Tuning the minimum optical phonon frequency of TiS3 (P2_1/m) through the biaxial strain in the (001) plane

Using CHGNet 0.3.0+D3(BJ) in the chgnet package, we seek the biaxial strain in the (001) plane for which the minimum optical phonon frequency of TiS3 (P2_1/m) comes to 55.4 cm⁻¹, allowing a tolerance of 0.6 cm⁻¹. Only the settings -1.5, -1, -0.5 and 0 % were available for the calculations, and any answer must be drawn from them.

We begin at -1 %, which yields 45.2 cm⁻¹. This is too low, and a single run does not show which way to go, so a second run is made at -0.5 %. It gives 44.4 cm⁻¹. The direction was wrong, so the next run is placed on the other side, at -1.5 %, and gives 55.1 cm⁻¹. This lies within the tolerance, so the search ends here.